**Exercise: adjusting the share of Br replaced by Cl to set the mean nearest-neighbour distance of Zn2PBr (P3m1)**

For Zn2PBr (P3m1), which share of Br replaced by Cl gives a mean nearest-neighbour distance of 2.327 Å, to within 0.001 Å? Calculations with PBEsol+D3(BJ), run in SIESTA 5.4.2, will tell us. The set of available settings is limited to 0, 33.3, 66.7 and 100 %.

A first run at 0 % yields 2.355 Å. At the extreme setting the value is too high. With no setting further out to try, the search has to continue on the opposite side, and 66.7 % is the next candidate. Its result is 2.336 Å. A straight line through the last two runs reaches the target at about 98 %. The nearest available setting is 100 %, which gives 2.327 Å. That is within the tolerance, so the search finishes after three runs.